**Screening crystals that contain tantalum by elastic constant C33**

Using PET-MAD-S 1.6 in UPET, we work through 16 crystals that contain tantalum, one at a time, in search of an elastic constant C33 of 592.8 GPa within 20.0 GPa. The following table shows the mean nearest-neighbour distance of each candidate, taken from earlier calculations.

| candidate | mean nearest-neighbour distance (Å) |
|---|---|
| TaVSi (P3m1) | 2.5282 |
| TaNb4VN6 (P-62m) | 2.1952 |
| Ta3NbC4 (P4/mmm) | 2.2285 |
| TaNbCN (P321) | 2.1057 |
| TaWGe (P3m1) | 2.6427 |
| TiTa2NbC4 (R3m) | 2.2094 |
| HfTaV4 (R-3m) | 2.6620 |
| Ta3VC2 (P3m1) | 2.1407 |
| Ta2WCN2 (P3m1) | 2.1970 |
| HfTaC2 (P4/mmm) | 2.2677 |
| K6TaNbSe8 (R3) | 2.7474 |
| TaNb6P7 (R-3m) | 2.4889 |
| Zr2TaNb2N5 (R3m) | 2.2163 |
| Hf3TaC4 (P4/mmm) | 2.2726 |
| TiTa2Nb2Ru5 (P4/mmm) | 2.7030 |
| TaNbTe8 (P422) | 2.8961 |

The choice follows a trend from earlier results for crystals that contain tantalum: where the mean nearest-neighbour distance is larger, the elastic constant C33 is mostly lower.

We calculate HfTaC2 first and obtain 570.4 GPa.

We continue with Ta3NbC4, whose mean nearest-neighbour distance is smaller at 2.2285 Å, because the last result is too low. This yields 593.5 GPa.

The result matches the target within the tolerance, which identifies this crystal as the one sought.